For La3TaO7 (Cmcm), we search for the share of La replaced by Y that gives a volume per atom of 14.1 Å³ within 0.1 Å³, using MACE-MPA-0 in MACE. The data set contains runs at 0, 16.7, 66.7, 83.3 and 100 % only.

We start at 100 % and obtain 13.5 Å³.

The search opens at the extreme setting, and the result falls short of the target. Settings on one side are all that is left, and the next run, at 83.3 %, yields 13.8 Å³.

A linear estimate from the last two runs puts the target near 67 %. We run at 66.7 %, the closest setting available, and obtain 14.1 Å³.

The result is close enough to the target, and no further run is needed.